Screening crystals that contain scandium for a target formation energy

The task is to find, among 10 crystals that contain scandium, a crystal whose formation energy is -1.964 eV/atom within 0.080 eV/atom. Each candidate is calculated in turn with PBE, using VASP 6.6.1. From earlier calculations, the mean nearest-neighbour distance of each candidate is already known, as listed below.

| candidate | structure | mean nearest-neighbour distance (Å) |
|---|---|---|
| Rb6ScAlO6 | Cm | 2.283 |
| Sc2AgSn | F-43m | 3.053 |
| Y2ScInN4 | Cm | 2.321 |
| Y2ScInO6 | R3 | 2.144 |
| ScGaO3 | R-3 | 1.991 |
| Sc3Al3In2N8 | Pm | 1.990 |
| Y2ScInN4 | R3m | 2.359 |
| ScGa2BiO6 | R3 | 2.022 |
| SrLi3ScTe4 | P-43m | 2.888 |
| Sc3TaO7 | Cmmm | 2.036 |

Earlier results for crystals that contain scandium show that those with a larger mean nearest-neighbour distance mostly have a higher formation energy. We use this to guide the choice.

Take Y2ScInN4 (Cm) first. Its calculated formation energy is -1.230 eV/atom. Too high, so a smaller mean nearest-neighbour distance is wanted. We take Sc3TaO7 (2.036 Å), which yields -3.168 eV/atom. The straight line through the last pair of results reaches the target at a mean nearest-neighbour distance of about 2.213 Å. We therefore take Y2ScInO6, whose mean nearest-neighbour distance is 2.144 Å, and find -3.047 eV/atom. The result is below the target. The next candidate should have a larger mean nearest-neighbour distance, and Rb6ScAlO6, at 2.283 Å, gives -1.956 eV/atom. This is the crystal that meets the target of -1.964 eV/atom, and we stop after four runs.